We want the biaxial strain in its plane at which AlSe (single layer) has a band gap of 1.82 eV, give or take 0.01 eV. I used WC in FLEUR to find it. The crystal structures had been relaxed beforehand with r2SCAN, a different method from the one used here. At the moment the only settings I can compute are -2, -1, 0, +1 and +2 %.

Starting at 0 %, I got 1.89 eV. This is too high. I needed a second point to see the direction. At -2 % I get 1.99 eV. From the last two runs, a linear estimate gives about +1.4 %. The closest available choice is +1 %. The result there is 1.82 eV. This one is within the tolerance. The search is finished.